Which of the crystals of space group P6/mmm has the wanted volume per atom?

This example searches among 11 crystals of space group P6/mmm. The goal is a volume per atom of 21.684 Å³, within 0.700 Å³. Each run calculates one candidate with PBEsol in ABINIT 10.8.3. Each candidate comes with a known mean atomic mass, shown in the table.

```
candidate	mean atomic mass (u)
MoB2	39.2
VB2	24.2
HfB2	66.7
CsAu2	175.6
Nb	92.9
MgB2	15.3
Sn	118.7
CaSi2	32.1
RhPb	155.1
BaAu2	177.1
Ti	47.9
```

Earlier results for crystals of space group P6/mmm show that those with a higher mean atomic mass mostly have a larger volume per atom. We use this to choose the next candidate.

The first candidate is CsAu2. Its volume per atom comes out as 31.822 Å³. The value is above the target. The next candidate should have a lower mean atomic mass. We take Nb, whose mean atomic mass is 92.9 u. The result is 17.841 Å³. By a linear estimate, the target needs a mean atomic mass of about 115.6 u. The nearest crystal left is Sn, with 118.7 u. Its value is 26.901 Å³. After three runs, the search ends without a match for 21.684 Å³. The mean atomic mass we need lies between 92.9 u and 118.7 u. This follows from the results and the rule that guided the search. No untried candidate lies in that window. The closest value we found was 17.841 Å³, for Nb.